## Biaxial strain in the (100) plane required for a specified band gap in AlGaO3 (Cm)

At which biaxial strain in the (100) plane does the band gap of AlGaO3 (Cm) come to 3.240 eV, within 0.007 eV? Calculations with PBEsol in VASP answer this. Runs are available only at the following settings: -2.25, -1.5, -0.75 and 0 %.

The search starts at 0 %, which gives 3.106 eV. The extreme setting used first gave a value below the target, so the search continues on one side only, with -0.75 %. The result is 3.150 eV. A straight line through the last two runs reaches the target at about -2.28 %. The nearest available setting is -2.25 %, which gives 3.237 eV. This is within tolerance of the target, and the search ends.